We seek the strain along [100] under uniaxial stress at which ZrGeO4 (Cmmm) has a mean nearest-neighbour distance of 1.939 Å, to within 0.001 Å, and we use LDA in CP2K to find it. We can run the calculation only at 0, +1, +2 and +3 %.

The search opens with a run at 0 %. It yields 1.922 Å.

So far the value is too low. Given that stretching a crystal usually moves its atoms apart, the search turns to +1 %, where the calculation yields 1.930 Å.

A straight line through the two latest runs meets the target near +2.1 %. The closest setting on offer is +2 %. It returns 1.939 Å.

This meets the target 1.939 Å within the tolerance and ends the search after three runs.